The target was a mean nearest-neighbour distance of 2.242 Å for Ba2ZrSnO6 (P4/mmm), within 0.002 Å, reached by varying the biaxial strain in the (110) plane. The calculations used SevenNet-0 in SevenNet 0.13.0. Runs were possible only at -2.4, -1.2, 0, +1.2 and +2.4 %.

Run 1 was made at 0 % and gave 2.277 Å.

It is known that stretching a crystal usually moves its atoms apart. Because the current value was too high, -2.4 % was chosen next. It gave 2.241 Å. That met the target of 2.242 Å within the tolerance, which closed the search.